**Setting pressure to obtain a target basal-plane product of resistivity and mean free path for TiSe2 (CdI2 type)**

The aim was to find the pressure at which the basal-plane product of resistivity and mean free path of TiSe2 (CdI2 type) reached 23.39 ×10⁻¹⁶ Ω m², within 0.20 ×10⁻¹⁶ Ω m². Calculations with PBE+D3(BJ) in VASP 6.6.1 were used to answer this. The workflow allowed runs at 0, 0.5, 1, 1.5 and 2 GPa and at no other settings.

A first calculation was made at 0 GPa. The result was 25.16 ×10⁻¹⁶ Ω m².

A value that was too high came from the first run, which had used the setting at the end of the range. The search therefore continued with 0.5 GPa on the only side left, and this run gave 24.23 ×10⁻¹⁶ Ω m².

A linear estimate from the last two runs put the target at about 0.95 GPa, so the next run was made at the nearest available setting, 1 GPa. It gave 23.32 ×10⁻¹⁶ Ω m².

This value was accepted as within the tolerance, which ended the search.

All runs were recorded in the following table in the sequence in which they were made.

| pressure (GPa) | basal-plane product of resistivity and mean free path (×10⁻¹⁶ Ω m²) |
|---|---|
| 0 | 25.16 |
| 0.5 | 24.23 |
| 1 | 23.32 |